**Searching crystals that contain lithium for a chosen maximum zone-centre phonon frequency without LO shift**

This entry searches 11 crystals that contain lithium for a maximum zone-centre phonon frequency without LO shift of 682 cm⁻¹. A deviation of 20 cm⁻¹ is accepted. Each candidate is calculated in turn with SevenNet-0 in SevenNet.

Each candidate has a bulk modulus from earlier calculations. These values are collected in the table.

```
candidate  structure  bulk modulus (GPa)
LiAlSe2          R3m               32.18
Li2NbBiO6        R-3               93.22
LiYTi2O6      Pmn2_1              126.74
Li3IrN         Pm-3m               36.78
RbLiTa2O6       Pmm2              135.60
Na5LiF6        P-3m1               50.14
Ba2LiRuO6      Fm-3m               86.10
LiMn2Se4      spinel               32.33
Li7TiO6           R3               76.05
LiTlF4          R-3m               58.80
LiAgCl2       Pmn2_1               24.94
```

The choice of candidate follows a rule for crystals that contain lithium. In earlier results, a higher bulk modulus mostly came with a higher maximum zone-centre phonon frequency without LO shift. The search starts with RbLiTa2O6. The result is 804 cm⁻¹. This is above the target. The next candidate should have a lower bulk modulus. The choice is LiYTi2O6 (126.74 GPa), which gives 751 cm⁻¹. The value is too high. The search moves to a lower bulk modulus. For Ba2LiRuO6, with 86.10 GPa, the result is 667 cm⁻¹. This crystal meets the target of 682 cm⁻¹. The search ends here.